**Screening crystals of space group R-3m for a target volume per atom**

This memo tracks a search over 13 crystals of space group R-3m. Target volume per atom: 27.8 Å³, within 0.8 Å³. Runs use r2SCAN in GPAW 26.7.0, one crystal at a time. The mean atomic mass of each candidate is already known:

```
candidate,mean atomic mass (u)
LiScS2,29.00
NaLuS2,65.52
CaGa2As2,65.87
TaMo,138.45
HgPbS2,117.98
TaNbSi2,82.51
SrSn2As2,94.98
BaHgO2,92.48
B13N2,11.24
NiRuGe4,75.05
Pd3Pb2Se2,127.37
Nb2MoB6,38.51
Cs4HgP2,113.45
```

For crystals of space group R-3m, earlier results show a trend: those with a higher mean atomic mass mostly have a larger volume per atom. The search uses this.

We start with B13N2. Result: 7.1 Å³.

The value falls short. A crystal with a higher mean atomic mass should help. SrSn2As2, at 94.98 u, gives 28.0 Å³.

This is the crystal that was looked for. The search ends after two runs.